## The band gap of films that contain cadmium: a search for a target value

Here we search among crystals. There are 9 films that contain cadmium to choose from. We want a band gap of 0.43 eV (within 0.06 eV). Each calculation uses SIESTA with WC and covers one candidate.

Before we start, here is the mean nearest-neighbour distance of each candidate, taken from earlier calculations.

```
candidate,crystal structure,film,mean nearest-neighbour distance (Å)
CdSb(001),Pbca,17.1 Å,2.7954
Mg3Cd(0001),–,"10 Å, Cd at the surface",3.0968
CdSe(10-10),wurtzite,14.9 Å,2.6123
CdSn2Te3(10-10),P-3m1,11.6 Å,2.9606
CdCN2(110),I-42d,3.4 Å,1.4575
CaMg2Cd3Au6(110),–,"7 Å, Mg at the surface",2.8695
Cd3Ni2O5(110),–,"9 Å, Ni at the surface",1.9908
Li2ZnCdP2(11-20),R3m,4.2 Å,2.4538
In2CdSn3(010),–,"10 Å, Cd at the surface",3.0952
```

We can use a trend seen in films that contain cadmium. Those with a larger mean nearest-neighbour distance mostly have a smaller band gap. The first candidate is CdCN2(110). Its band gap comes out at 2.75 eV. Above the target, so the next candidate should have a larger mean nearest-neighbour distance. CaMg2Cd3Au6(110), at 2.8695 Å, gives 0.00 eV. A linear estimate from the last two results points to a mean nearest-neighbour distance near 2.6487 Å. The closest remaining candidate is CdSe(10-10), with 2.6123 Å. Its result is 1.16 eV. From a straight line through the last two results, we expect the target near a mean nearest-neighbour distance of 2.7742 Å. Among those left, CdSb(001) is nearest, with 2.7954 Å. There we get 0.42 eV. This crystal meets the target, 0.43 eV, and we stop after four runs.